This section looks for a crystal among 13 point defects in crystals that contain sulfur whose change in volume per atom is -6.51 %, within 0.10 %. Candidates are calculated one after another with PBE+D3(BJ) in VASP 6.6.1. Listed below is the distance to the site's neighbours of the candidates, as found in earlier calculations.

| candidate | crystal structure | defect | mean distance to neighbours (Å) |
|---|---|---|---|
| TiSnTe2S2 | P3m1 | Cl-doped, cell of 24 atoms | 2.81 |
| ZrHfSe3S3 | Pm | O-doped, cell of 32 atoms | 2.46 |
| HfSnSe2S2 | P3m1 | 25% Sb | 3.04 |
| Sb2Te2S | P1 | Ge-doped, cell of 30 atoms | 2.46 |
| NbS2 | R3m | 12.5% Cl | 2.56 |
| Ga2In2Se3S | P3m1 | Br-doped, cell of 32 atoms | 2.78 |
| TaWS4 | P-6m2 | Br-doped, cell of 24 atoms | 2.66 |
| ZrTiSe2S2 | P3m1 | 25% As, −3% biaxial strain in the (0001) plane | 2.78 |
| Ga3InSe2S2 | P3m1 | Te-doped, cell of 32 atoms | 2.64 |
| ReMoTe2S2 | P3m1 | Sb-doped, cell of 24 atoms | 2.80 |
| MoTeS | Cm | V-doped, cell of 27 atoms | 2.61 |
| Sn4TeS7 | P3m1 | 25% Al | 2.43 |
| HfSnS4 | P2/m | Nb-doped, +1.5% biaxial strain in the (100) plane, cell of 24 atoms | 2.49 |

Within point defects in crystals that contain sulfur, earlier results point to a larger change in volume per atom for those with a larger distance to the site's neighbours, in most cases. This serves as a guide in the search. Starting with NbS2 with 12.5% Cl, the calculation gives 0.80 %. With the result too high, Sn4TeS7 with 25% Al follows, having a smaller distance to the site's neighbours of 2.43 Å. It gives -6.50 %. The search ends here, since this crystal meets the target of -6.51 %.